At which biaxial strain in the (0001) plane does the density of Si5Ge5Pb2 (P3m1) come to 5.33 g/cm³, within 0.01 g/cm³? Runs with PBEsol in the unnamed plane-wave code were made to find out. The set of settings was fixed in advance at -1.6, -0.8, 0, +0.8 and +1.6 %, so runs could be made at these values only.

The first run, at 0 %, gave 5.27 g/cm³. With the value so far too low, the search moved to the side indicated by the physics, because stretching a crystal usually lowers its density. The run at -1.6 % gave 5.38 g/cm³. A linear estimate from the last two runs put the target at about -0.87 %. The run was made at -0.8 %, the nearest available, and gave 5.33 g/cm³. The result fell within the tolerance, and no further runs were needed.